**A crystal with a chosen formation energy among crystals of space group P4_2/mnm that contain iron**

Among 14 crystals of space group P4_2/mnm that contain iron, the task is to find one with a formation energy of -0.092 eV/atom, within 0.020 eV/atom. Candidates were run with PBE in VASP, one by one. For reference, here is the volume per atom of every candidate, taken from previous calculations.

| candidate | volume per atom (Å³) |
|---|---|
| ErZrZnFe2 | 17.61 |
| YFe4As2 | 14.41 |
| TmFe4As2 | 14.15 |
| HoFe4P2 | 12.62 |
| ZrFe4Si2 | 12.68 |
| ZrFe4As2 | 13.60 |
| Al2GaFe | 15.76 |
| LaFe4Sn2 | 18.66 |
| CaFe4P2 | 12.72 |
| PrFe4Sb2 | 18.16 |
| ZrFe4Sb2 | 16.01 |
| PrFe4As2 | 15.56 |
| ZrFe4P2 | 12.24 |
| TmFe4Ge2 | 13.97 |

Within crystals of space group P4_2/mnm that contain iron, the volume per atom and the formation energy have mostly risen together in earlier results: a larger volume per atom, a higher formation energy. That helps decide where to look.

Starting with ZrFe4As2, the calculated formation energy is -0.397 eV/atom. Below the target, so the search turns to a larger volume per atom. For ZrFe4Sb2, with a volume per atom of 16.01 Å³, the result is -0.096 eV/atom. The calculation for ZrFe4Sb2 gives -0.096 eV/atom, which meets the target of -0.092 eV/atom. In total the search used two runs.